## Finding the strain along [001] under uniaxial stress that gives HgPdPb4 (I422) a prescribed mean nearest-neighbour distance

The question to be answered is at which strain along [001] under uniaxial stress the mean nearest-neighbour distance of HgPdPb4 (I422) reaches 3.043 Å, within 0.001 Å. It is answered by calculations with r2SCAN in VASP 6.6.1. It is assumed that runs are possible at -2, -1, 0 and +1 % and at no other settings.

A first run is made at 0 %, and a value of 3.049 Å is obtained.
The next setting is fixed by the observation that stretching a crystal usually moves its atoms apart. As the present value is too high, the run is made at -2 %. It gives 3.037 Å.
If the last two points are joined by a straight line, the target is met at roughly -1.0 %. At -1 %, the nearest setting that can be used, the result is 3.043 Å.
The result agrees with the target within the tolerance, so the search is stopped after three runs.